At which share of Ti replaced by Co does the volume per atom of Ti (fcc) come to 15.040 Å³, within 0.300 Å³? Calculations with PET-OMat-S in UPET 0.3.1 answer this. Only the settings 0, 25, 50 and 100 % can be used for the calculations.

Starting at 50 %, the calculation gives 13.263 Å³.
That is below the target, but one point does not tell which way to go. A run at 100 % gives 10.868 Å³.
The result moved away from the target. The next run therefore goes to the other side, at 25 %, and gives 15.228 Å³.
That is within the accepted range of the target, so the search finishes here.
An interpolation between the runs gives about 27.4 % as the setting for exactly 15.040 Å³.